Among 10 crystals that contain aluminium, we look for a band gap of 4.8 eV within 0.1 eV, computing each candidate with MS2 in VASP 6.6.1. The crystal structures stem from an earlier relaxation with PBE.

Each candidate comes with a known mean atomic mass, as listed here:

```
candidate         mean atomic mass (u)
Al2InBSb4 (P3m1)                    83
ScAl2P3 (P-6m2)                     32
ScAlO3 (I4/mcm)                     24
AlAu (R-3m)                        112
AlInO3 (I4/mcm)                     38
KAlSiO4 (P6_3)                      23
AlGaIn2N4 (P3m1)                    48
AlGaIn2P4 (P3m1)                    56
Al5As4P (R3m)                       47
ZrAlSiC (R3m)                       40
```

Among crystals that contain aluminium, a higher mean atomic mass has mostly gone together with a smaller band gap in earlier results, and the search makes use of this. For ScAl2P3, the first candidate, we obtain a band gap of 0.0 eV. The result lies below the target. We move to a lower mean atomic mass and choose KAlSiO4 (23 u), which yields 4.8 eV. This crystal is the one the search looks for, and the search ends after two runs.